A crystal with a transverse speed of sound of 3.30 km/s, within 0.07 km/s, is sought among 10 crystals with the half-Heusler structure. One candidate at a time is calculated with PBE in ABINIT. Earlier calculations provide the volume per atom for every candidate. The following table collects these values.

| candidate | volume per atom (Å³) |
|---|---|
| AlInHg | 25.187 |
| TaFeSb | 17.579 |
| ZrCoP | 15.460 |
| ScNiSb | 19.098 |
| ScPdSb | 21.638 |
| NaLiS | 20.126 |
| NbFeSb | 17.613 |
| AlInAu | 21.578 |
| ScPtSb | 21.728 |
| ZrCoAs | 16.599 |

For crystals with the half-Heusler structure, earlier results link the volume per atom to the transverse speed of sound. Those with a larger volume per atom mostly have a lower transverse speed of sound. The search makes use of this trend. For ScPdSb, the first candidate, the transverse speed of sound is 2.53 km/s. Too low a result calls for a smaller volume per atom. The candidate ScNiSb, at 19.098 Å³, gives 3.18 km/s. Drawing a straight line through the last two results gives a volume per atom near 18.629 Å³. NbFeSb, with a volume per atom of 17.613 Å³, is the nearest candidate left and yields 3.06 km/s. Against expectation, the result for NbFeSb is further from the target. The volume per atom gives only a rough guide. Since the value is too low, ZrCoAs is taken next for its smaller volume per atom of 16.599 Å³. The result is 3.29 km/s. This crystal meets the target within the tolerance. The search is complete.